To find which of 8 crystals that contain oxygen reaches a density of 4.5 g/cm³ (within 0.1 g/cm³), I calculated candidates one after the other using r2SCAN in the unnamed plane-wave code. Each candidate's mean atomic mass was known in advance:

| candidate | structure | mean atomic mass (u) |
|---|---|---|
| BaScAlB2O7 | R3 | 28.6 |
| BaCaZr2O6 | P4/mmm | 45.6 |
| AgBiO2 | P6_3/mmc | 87.2 |
| ZrHfTi2O8 | I-4m2 | 41.1 |
| Ag3AsO4 | R3c | 57.8 |
| MnHgO3 | cubic perovskite | 60.7 |
| SrSnO3 | cubic perovskite | 50.9 |
| NaNbO3 | R3c | 32.8 |

Among crystals that contain oxygen, a higher mean atomic mass has mostly gone with a higher density in earlier results. That steered which candidate I picked next. I started with ZrHfTi2O8, which gave 5.6 g/cm³. To bring the value down, I chose NaNbO3, with a lower mean atomic mass of 32.8 u, and it gave 4.5 g/cm³. That puts it within the tolerance, so I stopped the search with this crystal.